### Pressure as a handle on the volume per atom of HfNb2N3 (P2/m)

At which pressure does the volume per atom of HfNb2N3 (P2/m) come to 10.7 Å³, within 0.1 Å³? Calculations with PET-OMat-S in UPET 0.3.1 answer this. You may choose from 0, 5, 10 and 15 GPa, and no other settings are possible.

We start at 0 GPa and obtain 11.3 Å³. So far the result is too high, and it is known that pressure lowers the volume per atom. The search therefore continues with 10 GPa and obtains 10.9 Å³.

The last two runs, joined by a straight line, point to about 15.0 GPa. At 15 GPa, the nearest setting available, the result is 10.7 Å³. The target of 10.7 Å³ is now met within the tolerance, and the search is complete.